This search seeks the biaxial strain in the (001) plane for which Ba2SrTi3O9 (Pm) has a strain normal to the plane of 3.436 %, with a tolerance of 0.300 %. Each run is a PBEsol calculation performed in GPAW 26.7.0. Within this study, a crystal can be evaluated at -2.4, -1.2, +1.2 and +2.4 % only.

The initial setting is +1.2 %. This gives −1.292 %. The result up to this point is too low. Given that a crystal that is stretched in a plane usually gets thinner across it, the setting −1.2 % is examined next. It gives 1.643 %.

According to a linear estimate based on the last two runs, the target should be met at about −2.7 %. At −2.4 %, the nearest setting that can be used, the result is 3.606 %. With this result inside the tolerance, the search is complete after three runs.